### RbVCl3 (P6_3/mmc): solving for the share of Cl replaced by S at a wanted distance to the site's neighbours

For RbVCl3 (P6_3/mmc), I searched for the share of Cl replaced by S that gives a distance to the site's neighbours of 2.340 Å within 0.006 Å, using PBE in VASP. The setting can only take the values 0, 5.56, 8.33 and 16.67 %.

I began at 0 % and got 2.491 Å. Too high at the extreme setting means the remaining settings are all on one side. The next run uses 8.33 % and returns 2.356 Å. That step went the right way but not far enough, so next is 16.67 %: 2.341 Å. That is within the tolerance of the target, so the search stops here after three runs.